## Step by step: setting the density of SiGe (zinc blende) with the pressure

Here we search for the pressure that gives SiGe (zinc blende) a density of 4.02 g/cm³, to within 0.01 g/cm³. The calculations are done with CHGNet 0.3.0+D3(BJ), using the chgnet package. It helps to know from the start that runs are possible only at 0, 2, 4 and 6 GPa and at no setting in between.

To start, we run the calculation at 0 GPa. It gives 3.94 g/cm³.

Let us use what we know from physics. The current value is too low, and pressure raises the density. That points us toward 2 GPa, and the calculation gives 4.03 g/cm³. This is close enough to the target of 4.02 g/cm³, so the search ends after two runs.